Determination of the biaxial strain in the (100) plane at which MoSeS (Cm) reaches a target minimum direct gap

The question is at which biaxial strain in the (100) plane the minimum direct gap of MoSeS (Cm) equals 1.257 eV, to within 0.010 eV. It is answered by vdW-DF2 calculations carried out in SIESTA. Atomic positions and cell parameters were taken from a preceding PBE+D3(BJ) relaxation. Runs are available only at the following settings: 0, +0.5, +1 and +1.5 %.

The first run is made at +1 % and gives 1.133 eV.

Result too low. To establish the direction, the next run is at 0 %: 1.256 eV. At 0 %, with 1.256 eV, the condition is fulfilled, and the search ends after two runs.